The biaxial strain in the (111) plane that gives GaAl3As4 (P-43m) a chosen band gap

The aim is to find the biaxial strain in the (111) plane at which the band gap of GaAl3As4 (P-43m) reaches 0.854 eV, within 0.030 eV. Calculations with PBE in GPAW 26.7.0 answer this. Runs were possible only at the settings 0, +1.5, +3 and +4.5 %.

At 0 %, the calculation yields 1.031 eV. Since the first setting lies at one end of the range, a result that is too high leaves only one side open. The search moves to +1.5 %. This run gives 0.850 eV.

This is close enough to the target value of 0.854 eV. The search therefore ends. The exact target of 0.854 eV would lie at roughly +1.47 %, by interpolation between the runs.